Calculations with GFN1-xTB, performed in tblite, were used to establish at which share of Ge replaced by Sn the lattice parameter a of SiGe (zinc blende) came to 6.02 Å within a tolerance of 0.02 Å. Runs were possible only at the following settings: 0, 25, 50 and 100 %.

The initial setting was 50 %, for which 5.84 Å was obtained.

This was lower than the target. A single result did not show in which direction to move, so the calculation was repeated at 0 %, which gave 5.70 Å.

The direction of the last step was wrong. A run on the other side, at 100 %, gave 6.03 Å.

This met the target of 6.02 Å within the tolerance, and no further runs were made.

Interpolating between the runs, the setting for precisely 6.02 Å was estimated at about 97.4 %.

The table below lists each of these runs in the order in which it was performed.

```
share replaced (%)	a (Å)
50	5.84
0	5.70
100	6.03
```